Calculations with PBEsol in VASP are used to determine the pressure at which the lattice parameter c of ZnAlGaSe4 (I-4) equals 10.82 Å, within a tolerance of 0.01 Å. Runs are available at 0, 0.5, 1 and 2 GPa and at no other settings.

The first run, at 0 GPa, gives 10.88 Å.

Because the current value is too high and pressure usually shortens the lattice parameters, the setting is moved accordingly. The run at 0.5 GPa gives 10.85 Å.

A linear estimate from the last two runs places the target near 1.00 GPa. We therefore run at 1 GPa, the closest setting available, and obtain 10.82 Å.

This result lies within the tolerance of the target, and the search ends here.